Dependence of the lattice parameter c of InO (I4/mmm) on share of In replaced by Al

The aim is to find the share of In replaced by Al at which the lattice parameter c of InO (I4/mmm) reaches 8.5639 Å, within 0.0700 Å. Calculations with MACE-MPA-0+D3(BJ) in MACE are used to answer this. Calculations are available only at 0, 25, 50, 75 and 100 %, so the question can be answered only for these settings.

A first calculation is made at 25 % and gives 9.2091 Å. A second run at 50 % serves to find the direction, as the first value is too high. This run yields 8.9980 Å. The last step moved in the right direction but not far enough. A run further on, at 75 %, gives 8.5626 Å. This lies within the tolerance, and the search ends.